## Search for the strain along [010] under uniaxial stress that gives TiNbW2O8 (Pmmm) a target volume per atom

At which strain along [010] under uniaxial stress does TiNbW2O8 (Pmmm) have a volume per atom of 11.137 Å³? A deviation of up to 0.010 Å³ is accepted. The search uses PBEsol calculations run in GPAW. The set of accessible settings is limited to 0, +1, +2 and +3 %.

A first run at +1 % gives 11.101 Å³.

The current value is too low. It is known that stretching a crystal usually gives it more volume. The next setting is chosen on that basis. The run uses +2 %. It gives 11.167 Å³. The settings +1 % and +2 % are neighbours in the range. The target of 11.137 Å³ lies between their results. Neither result is within the tolerance. The closer one is +2 %, with 11.167 Å³. A straight line between the two results reaches the target at about +1.5 %.